Crystals of space group R3m that contain tellurium: screening for a target maximum zone-centre phonon frequency without LO shift

This report follows a search among 11 crystals of space group R3m that contain tellurium. The target is a maximum zone-centre phonon frequency without LO shift of 141.9 cm⁻¹ within 10.0 cm⁻¹, and we calculate each candidate with SevenNet-l3i5 in SevenNet 0.13.0. Earlier calculations provide the mean nearest-neighbour distance of each candidate, listed below.

```
candidate   mean nearest-neighbour distance (Å)
ZnPbTeSe                                   2.77
Hg5Te3Se2                                  2.78
Li3VTe3S                                   2.38
CdPbTe2                                    2.94
Sn4TeS7                                    2.63
MgHgTe2                                    2.84
Mn2ZnCdTe4                                 2.73
Zn2TeSe                                    2.54
SnPbTeSe                                   3.10
Al2TeC                                     2.13
Mg2TeSe                                    2.66
```

For crystals of space group R3m that contain tellurium, earlier results show that the maximum zone-centre phonon frequency without LO shift mostly falls as the mean nearest-neighbour distance rises, with a larger mean nearest-neighbour distance giving a lower maximum zone-centre phonon frequency without LO shift. This steers the search.

For SnPbTeSe, the first candidate, we get 122.9 cm⁻¹. We are below the target and move to a smaller mean nearest-neighbour distance: CdPbTe2, at 2.94 Å, yields 134.9 cm⁻¹. The result identifies this crystal as the one sought, which completes the search.